At what biaxial strain in the (001) plane does Pb2SeS (P4/mmm) reach a density of 7.46 g/cm³, within 0.02 g/cm³? I addressed this with a series of MACE-MPA-0 calculations in MACE. Calculations can be carried out only at the following settings: -1.5, -0.75, 0, +0.75 and +1.5 %.

I started the search at 0 %, which gave 7.57 g/cm³.

It is known that stretching a crystal usually lowers its density. As my value so far was too high, I moved to +0.75 %, where the calculation gave 7.47 g/cm³.

With this value inside the tolerance, I stopped the search after two runs in total.